A target maximum zone-centre phonon frequency without LO shift among crystals that contain carbon

Which of 11 crystals that contain carbon has a maximum zone-centre phonon frequency without LO shift of 927 cm⁻¹, within 10 cm⁻¹? The maximum zone-centre phonon frequency without LO shift is calculated for one candidate at a time with PBE+D3(BJ) in VASP.

The mean nearest-neighbour distance of each candidate has been calculated before. The table that follows reports these results.

\begin{tabular}{lrr}
\hline
candidate & structure & mean nearest-neighbour distance (Å) \\
\hline
Si2CO2 & I-4m2 & 1.7176 \\
GeC & zinc blende & 1.9804 \\
Li2Be2CS & P4mm & 2.0388 \\
TaBiC2 & R3m & 2.1212 \\
Ge2CO2 & I-4m2 & 1.8463 \\
HC & P-3m1 & 1.1092 \\
SiC & P6\_3mc & 1.8809 \\
Ti2CO2 & I-4m2 & 1.8801 \\
ScInCS & P3m1 & 2.2152 \\
VBiC2 & P6\_3mc & 2.0164 \\
GeSiC2 & P-6m2 & 1.8251 \\
\hline
\end{tabular}

Among crystals that contain carbon, a larger mean nearest-neighbour distance has in earlier results mostly gone together with a lower maximum zone-centre phonon frequency without LO shift. The search draws on this tendency. The search starts with HC. The result is 2913 cm⁻¹. Since the value is too high, the next candidate should have a larger mean nearest-neighbour distance. For GeC (1.9804 Å), the result is 659 cm⁻¹. A linear estimate gives a mean nearest-neighbour distance of about 1.8768 Å for the target. Of the candidates left, Ti2CO2 lies closest, at 1.8801 Å. It gives 723 cm⁻¹. The next candidate, GeSiC2, has a smaller mean nearest-neighbour distance of 1.8251 Å, since the last result was too low. It gives 921 cm⁻¹. The result falls within the tolerance around the target. This crystal is therefore the one looked for, found after four runs.